The question is which of 11 crystals that contain platinum reaches a volume per atom of 18.4 Å³, within 1.0 Å³. Candidates are calculated one after another using SevenNet-l3i5+D3(BJ) in SevenNet 0.13.0.

Candidates with their known mean atomic mass:

| candidate | mean atomic mass (u) |
|---|---|
| PtSn2Se2S4 (C2/m) | 80 |
| Rb2PtGe2 (P-3m1) | 102 |
| TiPtS4 (P2/m) | 62 |
| PtS2 (CdI2 type) | 86 |
| Rb2PtSi2 (P-3m1) | 84 |
| PtO2 (CdI2 type) | 76 |
| YPtSb (half-Heusler) | 135 |
| PtF4 (Fdd2) | 54 |
| ZrPtSn (half-Heusler) | 135 |
| Ti2NiPtGe2 (P-4m2) | 82 |
| PtSn2Se5S (Cm) | 95 |

For crystals that contain platinum, earlier calculations found a larger volume per atom mostly where the mean atomic mass is higher. The next candidate is picked on that basis.

First candidate: Rb2PtSi2, with a volume per atom of 39.2 Å³. That is too high, so the next candidate should have a lower mean atomic mass: PtF4, with 54 u, which gives 13.1 Å³. Following a straight line through the last two results, a mean atomic mass of about 60 u should fit. TiPtS4, with 62 u, is the nearest remaining and gives 18.2 Å³. The search ends here, with this crystal as the answer.